This search runs through 11 crystals that contain nitrogen to find a density of 9.04 g/cm³, allowing 0.20 g/cm³. Calculations with PBEsol in Quantum ESPRESSO are done for one crystal at a time.

Known values of mean atomic mass for the candidates are listed below.

```
candidate	structure	mean atomic mass (u)
Nb2CrCN2	Imm2	46.31
Si2CN4	Aea2	17.74
Hf2TiVN4	Cmmm	63.98
Al2Ga2P3N	R3m	37.54
Al5GaP2N4	P3m1	26.88
Hf2SiN4	R3m	63.01
NbMo2CN2	Pm	54.14
YAl2Ga2InN6	Cm	40.10
Mg4OsN4	P-43m	38.16
Zr2MoN3	P-3m1	53.40
La6In2CN	Fm-3m	108.91
```

The choice is guided by earlier results for crystals that contain nitrogen. In these, a higher mean atomic mass mostly accompanies a higher density. The search starts with Hf2TiVN4, which gives 10.28 g/cm³. The result exceeds the target. The next candidate should have a lower mean atomic mass, and Zr2MoN3, at 53.40 u, is chosen. It yields 8.00 g/cm³. The last two results, taken on a straight line, point to a mean atomic mass near 58.23 u. The next candidate is therefore NbMo2CN2, at 54.14 u, which gives 8.26 g/cm³. This is too low, so a crystal with a higher mean atomic mass is next: Hf2SiN4, with 63.01 u. It gives 9.12 g/cm³. The search is complete. This crystal is the one that was looked for.